This section looks for one among 11 films with (010) faces that contain silicon with a work function of 4.62 eV, within 0.02 eV. Candidates are calculated one at a time with PBE in VASP. For each candidate, the mean nearest-neighbour distance is already known from earlier calculations. The following table gives these values.

| candidate | crystal structure | film | mean nearest-neighbour distance (Å) |
|---|---|---|---|
| TiVSi4(010) | Amm2 | 7.0 Å | 2.4543 |
| Ni2PtIrSi4(010) | – | 12 Å, Pt at the surface | 2.3435 |
| HfVSi4(010) | Amm2 | 5.3 Å | 2.4964 |
| HfTiSi4(010) | Amm2 | 3.6 Å | 2.4348 |
| WSiGe(010) | Cmcm | 8.1 Å | 2.5916 |
| Ni2SiGe(010) | Pmn2_1 | 5.3 Å | 2.3552 |
| HfTiSi2(010) | – | 8 Å, Hf at the surface | 2.6396 |
| HfPtSi(010) | Pnma | 7.8 Å | 2.5288 |
| NiIrSi2(010) | Pmn2_1 | 10.5 Å | 2.3438 |
| Ti2NiPtSi2(010) | Pmc2_1 | 7.2 Å | 2.4346 |
| W2Si3Ge(010) | Amm2 | 6.9 Å | 2.5437 |

Earlier results for films with (010) faces that contain silicon show that those with a larger mean nearest-neighbour distance mostly have a smaller work function. This guides the choice.

The search begins with HfTiSi2(010), which gives 3.56 eV. Since this is too low, Ni2PtIrSi4(010) is chosen next. Its mean nearest-neighbour distance, 2.3435 Å, is smaller. It gives 4.63 eV. This crystal is the one sought. The search took two runs.